Goal: find which of 10 crystals of space group Cm that contain antimony comes to a formation energy of -0.226 eV/atom, within 0.020 eV/atom. I ran r2SCAN in VASP, one candidate after another.

From earlier calculations I have the mean nearest-neighbour distance for every candidate:

```
candidate,mean nearest-neighbour distance (Å)
Al6SbAs3P2,2.43
Al4In2SbAs3P2,2.45
GaIn4Sb2As3,2.62
Al8In2Sb5P5,2.47
AlInBSb3,2.46
Sn2Sb2Te4Se,2.87
GeSnSb2TeSe4,2.68
Ga3In2SbAs4,2.51
Al2Ga2InSb5,2.68
MgGe2SnSb4,2.84
```

I chose the next candidate using a trend from earlier results for crystals of space group Cm that contain antimony: where the mean nearest-neighbour distance is larger, the formation energy is mostly higher as well. I began with Sn2Sb2Te4Se and got -0.179 eV/atom. Too high. I moved to MgGe2SnSb4, whose mean nearest-neighbour distance is smaller at 2.84 Å, and got 0.127 eV/atom. For MgGe2SnSb4 the value went the wrong way despite its mean nearest-neighbour distance. The rule of thumb does not hold every time, and I carried on. To bring the value down I chose GaIn4Sb2As3, with a smaller mean nearest-neighbour distance (2.62 Å). It gives -0.306 eV/atom. Too low. I moved to GeSnSb2TeSe4, whose mean nearest-neighbour distance is larger at 2.68 Å, and got -0.209 eV/atom. That is close enough to -0.226 eV/atom, so the search ends with this crystal.